**Lattice parameter a of Ca2ZrHfS6 (R3) tuned by pressure**

Calculations with PET-OMAD-S in UPET were used to find the pressure that brought the lattice parameter a of Ca2ZrHfS6 (R3) to 6.59 Å, within 0.01 Å. Runs were possible only at 0, 2, 4 and 8 GPa.

Run 1 was made at 0 GPa and gave 6.70 Å. Since the value was too high and pressure usually shortens the lattice parameters, the setting was moved to 2 GPa. That run gave 6.64 Å.

The last two results, joined by a straight line, put the target near 3.7 GPa. The next run was at 4 GPa, the closest available, and gave 6.59 Å. The result lay within the tolerance, so the search stopped there.